The aim was to find, among 12 crystals of space group R3c that contain oxygen, a crystal whose volume per atom equals 10.985 Å³ to within 0.100 Å³. Each candidate was calculated in turn using PBEsol in Quantum ESPRESSO.

The mean atomic mass, which is already known for every candidate, is listed below.

```
candidate  mean atomic mass (u)
TiGaO3                     33.1
LiBiO3                     52.8
VRuO3                      40.0
TiAlO3                     24.6
TaAgO3                     67.4
LiTaO3                     47.2
ScBiO3                     60.4
AgNbO3                     49.8
FeSbO3                     45.1
CoAsO3                     36.4
TiInO3                     42.1
YGaO3                      41.3
```

Among crystals of space group R3c that contain oxygen, earlier results show that a higher mean atomic mass generally goes with a larger volume per atom. This trend guided the choice of candidates. The initial candidate was AgNbO3, whose volume per atom came out at 12.024 Å³. With the result above the target, the search moved to YGaO3, whose mean atomic mass is lower at 41.3 u, and obtained 11.226 Å³. A straight line through the last two results places the target at a mean atomic mass of about 38.7 u. Of the remaining candidates, VRuO3 (40.0 u) comes closest, and it gave 9.685 Å³. On the basis of the results obtained so far and the rule that guided the search, the sought crystal should have a mean atomic mass between 40.0 u and 41.3 u. None of the untried candidates falls within this range. The closest value found was that of YGaO3, at 11.226 Å³.